We searched for the biaxial strain in the (001) plane at which the density of Mg2SiO4 (spinel) equals 3.621 g/cm³ to within 0.007 g/cm³. All runs used PBEsol as implemented in VASP. The accessible settings are restricted to -1.6, -0.8, 0, +0.8 and +1.6 %.

The first run, at -0.8 %, gave 3.584 g/cm³. So far the result is too low. It is known that stretching a crystal usually lowers its density. The search therefore moves to -1.6 %. There the value is 3.622 g/cm³. The target of 3.621 g/cm³ was met at -1.6 %, with 3.622 g/cm³, after two runs. An interpolation between the runs places the exact value of 3.621 g/cm³ at about -1.579 %.